## Searching crystals that contain lead for a crystal with a given maximum zone-centre phonon frequency without LO shift

We calculate the maximum zone-centre phonon frequency without LO shift of 14 crystals that contain lead one by one with PBE in GPAW until one reaches 273.2 cm⁻¹ within 10.0 cm⁻¹. Earlier calculations give the mean nearest-neighbour distance for each candidate, as the table lists.

```
candidate      structure  mean nearest-neighbour distance (Å)
MgPbS2               R3m                                 2.57
GePb2C              P3m1                                 2.45
GePb3S4           P4/mmm                                 2.84
Pb2TeSe             R-3m                                 3.16
BaSrSnPbO6           I-4                                 2.22
Ca3PbO             Pm-3m                                 2.64
SnPbTeS              R3m                                 3.03
ZnPb2S3             P3m1                                 2.58
MgPbTeSe            P3m1                                 2.74
ScTaPb2Se6         Fm-3m                                 2.76
HgPbTeS              R3m                                 2.81
Mg2Pb       antifluorite                                 2.99
SnPb2TeS2           P3m1                                 3.00
BaPbAsI             Pmm2                                 3.06
```

Earlier results for crystals that contain lead show that those with a larger mean nearest-neighbour distance mostly have a lower maximum zone-centre phonon frequency without LO shift, and this guides the choice. First we calculate ZnPb2S3 and obtain 284.4 cm⁻¹. Too high. We therefore turn to MgPbTeSe, whose mean nearest-neighbour distance is larger at 2.74 Å, and obtain 257.6 cm⁻¹. By linear estimate from the last two results, the target lies near a mean nearest-neighbour distance of 2.65 Å. The closest remaining candidate, Ca3PbO at 2.64 Å, gives 270.1 cm⁻¹. With this result the crystal matches 273.2 cm⁻¹, and the search stops after three runs.